The aim is to determine the biaxial strain in the (001) plane for which InS (C2/m) attains a minimum optical phonon frequency of 55.5 cm⁻¹, within a tolerance of 0.1 cm⁻¹. The calculations are carried out in VASP with PBE+D3(BJ). Calculations are available only at the following settings: -1, -0.5, 0, +0.5 and +1 %.

The first run, at 0 %, gives 53.1 cm⁻¹. The value is too low, and one run alone does not indicate how the setting should change. A second calculation at -0.5 % yields 55.5 cm⁻¹. With this result inside the tolerance, the search is complete after two runs.